### Target minimum direct gap within a set of crystals of space group Cc

The task is to find, among 13 crystals of space group Cc, one with a minimum direct gap of 3.872 eV within 0.100 eV. The minimum direct gap is calculated with PBE in VASP 6.6.1, candidate by candidate. For each candidate, the mean nearest-neighbour distance from earlier calculations is listed below.

| candidate | mean nearest-neighbour distance (Å) |
|---|---|
| YNbCd2O6 | 2.063 |
| NbSbO5 | 1.924 |
| HfSiN2O | 1.734 |
| Au2SiS3 | 2.215 |
| BiSbTe3 | 2.939 |
| ZrSiN2O | 1.740 |
| ScAlO3 | 1.818 |
| AlGaInN3 | 1.960 |
| Ti2N2O | 1.888 |
| Zr2N2O | 2.068 |
| AlInO3 | 1.839 |
| GaIn2N3 | 2.037 |
| Hf2N2O | 2.057 |

The choice is guided by earlier results for crystals of space group Cc: there, a larger mean nearest-neighbour distance mostly means a smaller minimum direct gap.

The first candidate is GaIn2N3, with a minimum direct gap of 0.182 eV. The value falls short, so we choose a smaller mean nearest-neighbour distance. HfSiN2O, with 1.734 Å, gives 3.819 eV. This crystal fits the target within tolerance, so the search stops here.